## Setting the volume per atom of LiNbO2 (P6_3/mmc) by adjusting the biaxial strain in the (10-10) plane

The task is to find the biaxial strain in the (10-10) plane at which LiNbO2 (P6_3/mmc) has a volume per atom of 9.225 Å³, to within 0.030 Å³. The volume per atom is calculated with HISS in the unnamed plane-wave code. Calculations can only be carried out at the following settings: -2, -1, 0, +1 and +2 %.

The search begins with a run at +2 %, which gives 9.667 Å³. It is known that stretching a crystal usually gives it more volume. Since the value so far is too high, this points the search toward +1 %, and that setting gives 9.511 Å³. A linear estimate based on the last two runs gives about -0.8 %. Running at the nearest setting, -1 %, yields 9.205 Å³. That result is close enough to 9.225 Å³, and the search stops after three runs.